Here we look for the biaxial strain in the (0001) plane at which the volume per atom of AlAgS2 (P6_3/mmc) equals 20.54 Å³, within 0.07 Å³, based on r2SCAN calculations in the unnamed plane-wave code. Runs are available only at the following settings: 0, +1, +2 and +3 %.

The first run, at +1 %, gives 19.99 Å³.

At this point the value is too low. We know that stretching a crystal usually gives it more volume. Following that, the next choice is +3 %, and the result is 20.68 Å³.

The target sits between what +1 % and +3 % give, so the run at +2 % comes next and yields 20.34 Å³.

No setting meets the tolerance. The target of 20.54 Å³ lies between the results for +2 % and +3 %, but neither is close enough. The closest is +3 %, with 20.68 Å³. A straight line between the two results reaches 20.54 Å³ at about +2.6 %.

Each run described above appears in the table below, in the order in which it was carried out.

| strain (%) | volume per atom (Å³) |
|---|---|
| 1 | 19.99 |
| 3 | 20.68 |
| 2 | 20.34 |